Using PBE in VASP 6.6.1, we determine the biaxial strain in the (001) plane at which Ba2LaNbS6 (C2/m) attains a density of 4.198 g/cm³, to within 0.004 g/cm³. We compute this quantity only at -0.8, 0, +0.8 and +1.6 %.

A first calculation at 0 % gives 4.229 g/cm³.

With the current value too high, we turn to +0.8 %, because stretching a crystal usually lowers its density. This run yields 4.200 g/cm³. With this value inside the tolerance around the target of 4.198 g/cm³, the search concludes.